Ge (diamond): finding the biaxial strain in the (001) plane that gives a chosen strain normal to the plane

We seek the biaxial strain in the (001) plane at which the strain normal to the plane of Ge (diamond) comes to 0.4 %, within 0.1 %. Each run is a calculation with SCAN in VASP. Only the settings -1, -0.5, +0.5 and +1 % can be computed.

The first run, at -1 %, gives 0.7 %. At this stage the value is too high. Because a crystal that is stretched in a plane usually gets thinner across it, the search moves to +0.5 %. The result is -0.4 %. The last two runs define a straight line. It meets the target at roughly -0.59 %, so the next run is at -0.5 %. The value is 0.4 %. With this result the target is met within the tolerance. In total the search took three runs.